The aim was to identify which of 9 crystals that contain aluminium had a band gap of 4.505 eV within 0.200 eV. Candidates were calculated one after the other with HSEsol in VASP. Structural relaxation had been performed beforehand with PBEsol.

For all candidates, the mean atomic mass was available beforehand and is listed below.

```
candidate,structure,mean atomic mass (u)
AlIn2N3,Cmc2_1,49.8
Al2In3P5,R3m,55.3
AlGa3Sb4,Cm,90.4
MgTiAl2O6,R-3,22.2
MnAl2O4,spinel,24.7
AlInO3,R-3,38.0
AlInTe2,Pnma,99.3
AlGa3AsP3,R3m,50.5
AlInSbN,Pmm2,69.4
```

The selection relied on a trend observed earlier for crystals that contain aluminium: where the mean atomic mass was higher, the band gap was mostly smaller. First, 0.000 eV was obtained for AlInSbN. This result was too low, so a crystal with a lower mean atomic mass was taken next: MgTiAl2O6, with 22.2 u, gave 4.897 eV. From a straight line through the two latest results, the target was expected near a mean atomic mass of 26.0 u. We therefore calculated MnAl2O4, with 24.7 u, and obtained 4.506 eV. This crystal was accordingly the one sought, and no further candidates were examined after three runs.